Which biaxial strain in the (110) plane brings the band gap of SrF2 (fluorite) to 6.69 eV, give or take 0.01 eV? The calculations below, done with PBE+D3(BJ) in CP2K, settle it. Runs were only possible at -1.2, 0, +1.2 and +2.4 %, so the answer is limited to those points.

I began at 0 % and got 6.79 eV.

Since the value is too high and a single point gives no direction, I tried +1.2 % next, which gives 6.69 eV. That matches 6.69 eV within tolerance, so the search is done.